### Finding the strain along [100] under uniaxial stress that gives LuGaIn2 (P4/mmm) a chosen density

Here the task is to find the strain along [100] under uniaxial stress that brings the density of LuGaIn2 (P4/mmm) to 9.164 g/cm³, with a tolerance of 0.004 g/cm³. The runs are done with PBEsol in VASP. Keep in mind that the only settings I am able to compute are -0.8, 0, +0.8 and +1.6 %.

At 0 % I obtain 9.194 g/cm³.
The value so far is too high. Since stretching a crystal usually lowers its density, I move to +0.8 %, which gives 9.166 g/cm³.
This is near enough to 9.164 g/cm³, and the search is finished.